# Searching crystals of space group Amm2 for a wanted effective hole mass

Take 12 crystals of space group Amm2. We look for an effective hole mass of 1.866 mₑ, with a tolerance of 0.050 mₑ. We calculate one crystal after another with LAK in VASP 6.6.1. The table below lists the minimum direct gap for each candidate. These values come from earlier calculations.

```
candidate  minimum direct gap (eV)
KYSn2O6                      3.293
HfTiPb2O6                    3.278
Li5PS4Cl2                    3.535
KYHf2O6                      5.179
ScNbPb2O6                    3.244
KScTi2O6                     3.415
KScHf2O6                     4.176
KScZr2O6                     4.230
Zn3CdSeS3                    1.856
HfTiSn2O6                    2.323
KYTi2O6                      3.122
PbZrO3                       3.487
```

Among crystals of space group Amm2, earlier results link the two properties. A larger minimum direct gap mostly comes with a larger effective hole mass. That guides the next choice. The search begins with KYSn2O6. Its effective hole mass is 1.645 mₑ. Below target. We go to Li5PS4Cl2, with its larger minimum direct gap of 3.535 eV, and get 1.599 mₑ. The rule of thumb fails for Li5PS4Cl2. Its result is further from the target. The minimum direct gap is only part of the picture. We fell short. So we pick KScZr2O6, which has a larger minimum direct gap of 4.230 eV. The result is 1.857 mₑ. That result falls inside the tolerance. The search ends here with this crystal, after three runs.